# Setting the in-plane stress of SiC (wurtzite) through the biaxial strain in the (0001) plane

For SiC (wurtzite), find the biaxial strain in the (0001) plane that gives an in-plane stress of -13.04 GPa, within 1.00 GPa. Method PBEsol, program VASP. Settings other than -2, -1, +1 and +2 % cannot be run.

Beginning at +2 %: 11.08 GPa. The result so far is too high, and more stretching needs more tensile stress. +1 % is therefore next and gives 5.77 GPa. A straight line through the last two results points to about -2.5 %. -2 % is the nearest setting and gives -13.05 GPa. This lies within tolerance. No further runs are needed.